Question: which of 12 crystals of space group Cm reaches a minimum direct gap of 1.621 eV, within 0.040 eV? I answer it one calculation at a time, with r2SCAN+rVV10 in VASP 6.6.1. Before computing the values, I relaxed the structures with r2SCAN+D3(BJ). The table gives the known mean atomic mass of every candidate.

| candidate | mean atomic mass (u) |
|---|---|
| Al8Se5S3 | 44.18 |
| Ga5InS6 | 54.65 |
| Mo4Se5S3 | 72.90 |
| MoSeS | 68.99 |
| Ga8Se5S3 | 65.55 |
| Mo4Se7S | 80.72 |
| Mo3TeSeS4 | 69.18 |
| In8Se5S3 | 88.10 |
| GeSnBi4Te8 | 146.29 |
| WMo3S8 | 60.68 |
| Ga2In4TeSe5 | 93.43 |
| Ga3InSe4 | 79.98 |

For crystals of space group Cm, I know from earlier results that the minimum direct gap is mostly smaller when the mean atomic mass is higher. I pick candidates accordingly.

First candidate: Mo4Se7S. Result: 1.473 eV. Below target. The next choice is Mo4Se5S3, with a lower mean atomic mass of 72.90 u, giving 1.560 eV. A straight line through the last two results puts the target at a mean atomic mass of about 67.42 u. Of those left, MoSeS comes nearest, at 68.99 u. It gives 1.505 eV. Against expectation, MoSeS ends up further from the target. Other things besides the mean atomic mass matter. I carry on. Next is WMo3S8, whose mean atomic mass of 60.68 u is lower. Its result is 1.638 eV. This crystal meets the target. Done after four runs.